### Searching over strain along [110] under uniaxial stress for a target volume per atom in VB (rock salt)

For VB (rock salt), we look for the strain along [110] under uniaxial stress that gives a volume per atom of 9.76 Å³ (within 0.01 Å³). Calculations with PET-OMat-S in UPET will tell us. We can only run the calculation at a fixed set of settings. These are -2.25, -1.5, -0.75 and 0 %.

Run one, at −2.25 %, gives 9.73 Å³.

We are too low at the moment. Recall that stretching a crystal usually gives it more volume. This points us to −1.5 %, which gives 9.77 Å³.

This is close enough to the target of 9.76 Å³. We stop here.